To find the strain along [0001] under uniaxial stress that brings the maximum zone-centre phonon frequency without LO shift of InP (wurtzite) to 330.6 cm⁻¹ (within 1.0 cm⁻¹), I ran a series of Vashishta calculations with LAMMPS. The choice is limited to 0, +1.5, +3 and +4.5 %, so any answer has to be one of those.

Starting at +1.5 %, the run gives 349.5 cm⁻¹. Too high, but a single run doesn't show the trend. A second run at +3 % gives 340.0 cm⁻¹. A linear estimate from the last two runs says about +4.5 %. So the next run is at +4.5 %, the nearest available, giving 330.0 cm⁻¹. That meets the target within the tolerance, and the search ends here.